The task is to find, among 12 films that contain carbon, a crystal whose ionisation energy is 5.2 eV to within 0.1 eV. Each candidate is calculated in turn with LDA, using VASP. The crystal structures used here had been relaxed beforehand with PBE. Before starting, we gather the band gap of each candidate from earlier calculations in the following table.

```
candidate       crystal structure    film  band gap (eV)
HfSiC2(11-20)                 R3m   6.6 Å           0.72
CO2(100)                 P4_12_12   4.1 Å           4.66
Si2GeC(100)                Pmn2_1   6.9 Å           0.35
In2CS(11-20)                  R3m  11.5 Å           0.26
KYC4(010)                    C2/m   5.8 Å           2.21
LiBC(11-20)              P6_3/mmc   4.1 Å           0.21
Na4ZrCO6(100)                  C2   9.3 Å           2.91
Si3GeC2(110)               C222_1  13.7 Å           0.61
KCaCO3F(11-20)              P-6m2  10.3 Å           3.89
Si3Ge5C2(010)                  Cm   7.3 Å           0.31
GePb3C2(11-20)               P3m1   6.0 Å           0.19
Al2CS(11-20)                 P3m1   3.5 Å           1.73
```

The choice of candidates is guided by earlier results for films that contain carbon, in which a larger band gap mostly comes with a higher ionisation energy. Our first choice is GePb3C2(11-20). Its ionisation energy is 4.0 eV. Too low. A crystal with a larger band gap should bring us closer, so we try Al2CS(11-20) with 1.73 eV, which gives 5.5 eV. Because the value is above the target, we look for a smaller band gap and take HfSiC2(11-20) (0.72 eV). Its result is 4.1 eV. We were looking for a crystal that meets the target of 5.2 eV, and three runs have not produced one. Following the rule that guided the search and taking the results so far into account, such a crystal would need a band gap somewhere between 0.72 eV and 1.73 eV. None of the candidates still untried lies in that range, so the search closes here, with the 5.5 eV of Al2CS(11-20) as the closest result.